Locating the share of P replaced by As at which NbP (I4_1md) attains a target mean nearest-neighbour distance

This study identifies, by calculation, the share of P replaced by As required for the mean nearest-neighbour distance of NbP (I4_1md) to equal 2.6310 Å within 0.0040 Å. All runs use PBE as implemented in the unnamed code. The settings considered here are limited to 0, 25, 50, 75 and 100 %.

At 75 %, the first run returns 2.5912 Å. As the result lies below the target and the direction of change is not yet known, a second calculation is carried out at 50 %. It gives 2.5700 Å. The direction of the last step was incorrect. Reversing to 100 % gives 2.6311 Å. The result agrees with 2.6310 Å to within the tolerance, so the search ends here, after three runs in total.

The table below collects every run reported here, in the sequence in which it was performed.

| share replaced (%) | mean nearest-neighbour distance (Å) |
|---|---|
| 75 | 2.5912 |
| 50 | 2.5700 |
| 100 | 2.6311 |